This memo sets out a search for the pressure giving WMoO6 (Amm2) a change in volume per atom of -3.3 % within 0.2 %, using vdW-DF2 calculations in SIESTA. The settings that can be calculated are 1.5, 3, 4.5 and 6 GPa. Values in between cannot be run.

Starting at 1.5 GPa, the value obtained is -1.3 %.

Because the first setting was at the edge of the range and its value was too high, the remaining settings all lie in one direction. 4.5 GPa follows and returns -3.4 %.

That lies within tolerance, and no further runs are needed.